For TaWSiC (R3m), where does the strain normal to the plane hit 0.995 %, to within 0.200 %, as we vary the biaxial strain in the (0001) plane? We find out with PET-MAD-S 1.6 in UPET. We're limited here, because the only settings available for a run are -2, -1, +1 and +2 %.

First we try +1 %. That gives −0.960 %. What we have so far is too low. Physics helps here: a crystal that is stretched in a plane usually gets thinner across it. Following that, the next setting is −2 %, and it gives 2.406 %. Following a straight line through the last two results lands us near −0.7 %. Running at the closest setting, −1 %, we get 1.096 %. That result is within the tolerance, and the search ends.